## SiC (zinc blende): steering its maximum zone-centre vibration frequency with the share of Si replaced by Sn

The task is to find the share of Si replaced by Sn at which SiC (zinc blende) has a maximum zone-centre vibration frequency of 502.0 cm⁻¹, within 20.0 cm⁻¹. Calculations with MACE-MPA-0, run in MACE 0.3.16, provide the answer. The available runs cover 0, 25, 50, 75 and 100 % and nothing in between.

The search opens at 75 %, where the result is 621.3 cm⁻¹. The value is above the target. One point gives no direction, so we try 25 % next and get 789.9 cm⁻¹. Since the result moved away from the target, the next run is at 100 %, on the opposite side. It returns 507.9 cm⁻¹. This lies close enough to the target to end the search.